At which biaxial strain in the (001) plane does PdAs2 (I4/mmm) attain a volume per atom of 16.972 Å³, to within 0.020 Å³? This was determined from PBE+D3(BJ) calculations performed with VASP. Calculations are available only at the following settings: -1.2, 0, +1.2 and +2.4 %.

The first run, at -1.2 %, gives 16.834 Å³. Because stretching a crystal usually gives it more volume, a value that is too low indicates on which side the target lies. The next run was therefore made at 0 % and yielded 16.984 Å³. This lies within the tolerance of the target value, and the search therefore stops here.